Finding the strain along [110] under uniaxial stress that gives Ti3NbCo8 (P-4m2) a chosen transverse strain

For Ti3NbCo8 (P-4m2), the task is to find the strain along [110] under uniaxial stress at which the transverse strain equals 0.3 % to within 0.1 %. The runs below are PBEsol calculations done in VASP. Keep in mind that the settings are fixed in advance. Only -2, -1, +1 and +2 % can be used.

A first calculation at +1 % yields −0.3 %.

To correct a value that is too low, we use the fact that a crystal that is stretched in one direction usually shrinks across it. This leads to −1 %, and the run gives 0.3 %.

This meets the tolerance, and the search finishes.